The target here is a lattice parameter a of 4.23 Å for LiF (rock salt), accepted within 0.08 Å. Runs at different values of the share of F replaced by Cl are calculated with PBEsol in VASP 6.6.1 until one meets it. No run can be made at settings other than 0, 25, 50, 75 and 100 %.

A first run is made at 75 %. It gives 4.88 Å.
That is higher than needed. To find out which way to go, a second run is made at 100 %, with the result 5.06 Å.
The last step increased the distance to the target, so the next setting, 50 %, lies on the other side. It gives 4.66 Å.
The last step went the right way but not far enough, so the next run is at 0 %, further on. It gives 4.00 Å.
A straight line through the last two runs reaches the target at about 17 %. The nearest available setting is 25 %, which gives 4.38 Å.
The search ends without a setting inside the tolerance. Between 0 % and 25 %, two adjacent settings, the result passes through 4.23 Å, yet neither run is close enough. The nearer one is 25 %, giving 4.38 Å, and a linear estimate puts the target at roughly 15 %.